For Pb10SeS9 (C2/m), we look for the strain along [001] under uniaxial stress at which the density equals 7.726 g/cm³ within a tolerance of 0.006 g/cm³. The answer is found by running PBEsol calculations in VASP at several settings. Because runs are possible only at 0, +1.5, +3 and +4.5 %, any setting outside this list lies beyond what the data set can address.

The first run, at 0 %, gives 7.803 g/cm³. The value so far was too high, and since stretching a crystal usually lowers its density, the search moved to +1.5 %, which gave 7.762 g/cm³.

Drawing a straight line through the two most recent results puts the target at about +2.8 %. The closest setting that can be used is +3 %, which gives 7.722 g/cm³. This is within the tolerance of the target, so the search ended here after three runs.